At which biaxial strain in the (11-20) plane does Ga2SbAs (R3m) reach a density of 5.263 g/cm³, within 0.009 g/cm³? This is answered with PBEsol calculations in VASP 6.6.1. Only the settings 0, +0.8, +1.6 and +2.4 % are available for calculation.

Starting at 0 %, the result is 5.447 g/cm³. The search has so far given a value that is too high. We used the fact that stretching a crystal usually lowers its density to choose the next setting. That setting is +0.8 %. The result is 5.386 g/cm³. Drawing a straight line through the last two runs gives about +2.41 %. At +2.4 %, the nearest available setting, the result is 5.263 g/cm³. The target is met within the tolerance. The search ends with this run.